The bulk modulus of crystals that contain strontium: a search for a wanted value

Which of these 12 crystals that contain strontium has a bulk modulus of 48.8 GPa, within 5.0 GPa? To find out, we calculate the bulk modulus candidate by candidate, with MACE-MPA-0 in MACE. For reference, we list the volume per atom of each candidate. These values come from earlier calculations.

```
candidate            volume per atom (Å³)
Sr3Ru2SnO9 (P4/mmm)                13.063
Sr2HfPbO6 (P4/m)                   14.610
KSrZrNbO6 (P4/nmm)                 14.133
SrMgCuAs2 (P3m1)                   23.453
SrCaHf2O6 (P4/mmm)                 14.001
SrZrTeO2 (P4/mmm)                  21.499
Ba2Sr2RuMoO8 (Amm2)                15.286
SrMgTe2 (P4/mmm)                   33.051
Sr3HfSnO7 (I4mm)                   14.813
Sr4As2O (I4/mmm)                   27.895
K5Sr2Sb3 (I4/mmm)                  41.863
BaSr2Nb3O9 (P4/mmm)                13.807
```

For crystals that contain strontium, earlier results suggest a simple trend: the volume per atom and the bulk modulus tend to move in opposite directions, so a larger volume per atom mostly means a lower bulk modulus. We let this trend guide the search.

We start the search with Sr3Ru2SnO9 and obtain 157.8 GPa.

That lies above the target, so we look for a larger volume per atom. The choice is SrMgTe2, whose volume per atom is 33.051 Å³, and the result is 37.4 GPa.

A linear estimate gives a volume per atom of about 31.158 Å³. Among the remaining candidates, Sr4As2O comes closest at 27.895 Å³. It gives 48.2 GPa.

Since this falls within the tolerance, this crystal is the answer, found after three runs.